Searching point defects in crystals that contain hafnium for a target defect formation energy

Which of 8 point defects in crystals that contain hafnium has a defect formation energy of 3.3 eV, within 0.2 eV? We calculate the defect formation energy for one candidate at a time, with r2SCAN in the unnamed code.

We already know the maximum shift of a host atom of every candidate from earlier calculations. Here they are.

```json
[
  {"candidate": "Hf2Ti2C3N", "crystal structure": "R-3m", "defect": "Hf vacancy, cell of 31 atoms", "max. shift of a host atom (Å)": 0.085},
  {"candidate": "Hf3TiN4", "crystal structure": "C2/m", "defect": "Hf vacancy (site 3 of 4), cell of 47 atoms", "max. shift of a host atom (Å)": 0.146},
  {"candidate": "ZrHfN2", "crystal structure": "P-6m2", "defect": "Hf vacancy, cell of 47 atoms", "max. shift of a host atom (Å)": 0.105},
  {"candidate": "Li2HfF6", "crystal structure": "P-31m", "defect": "F vacancy, cell of 26 atoms", "max. shift of a host atom (Å)": 0.083},
  {"candidate": "HfN", "crystal structure": "NiAs type", "defect": "C interstitial, cell of 37 atoms", "max. shift of a host atom (Å)": 0.752},
  {"candidate": "HfMo2", "crystal structure": "cubic Laves", "defect": "Mo vacancy, cell of 23 atoms", "max. shift of a host atom (Å)": 0.120},
  {"candidate": "ZrHfV4", "crystal structure": "F-43m", "defect": "Hf vacancy, cell of 23 atoms", "max. shift of a host atom (Å)": 0.210},
  {"candidate": "ZrHf3O8", "crystal structure": "Amm2", "defect": "O vacancy (site 5 of 6), cell of 23 atoms", "max. shift of a host atom (Å)": 0.080}
]
```

Among point defects in crystals that contain hafnium, a larger maximum shift of a host atom mostly goes with a lower defect formation energy, as earlier results show. This guides our next pick.

We start with the Hf vacancy in ZrHfV4. The result is 2.9 eV.

Too low. The Hf vacancy in Hf3TiN4 has a smaller maximum shift of a host atom, 0.146 Å. Its result is 2.1 eV.

The result for the Hf vacancy in Hf3TiN4 moves away from the target. This goes against the rule of thumb. So the maximum shift of a host atom is not all that counts. The search goes on. We need a higher value, so we move to a smaller maximum shift of a host atom. The O vacancy in ZrHf3O8 has 0.080 Å and gives 6.5 eV.

Fit a straight line to the last two results. The target sits at a maximum shift of a host atom of about 0.128 Å. The Mo vacancy in HfMo2, with 0.120 Å, is the best match left and yields 3.3 eV.

This crystal meets the target. No further calculation is needed.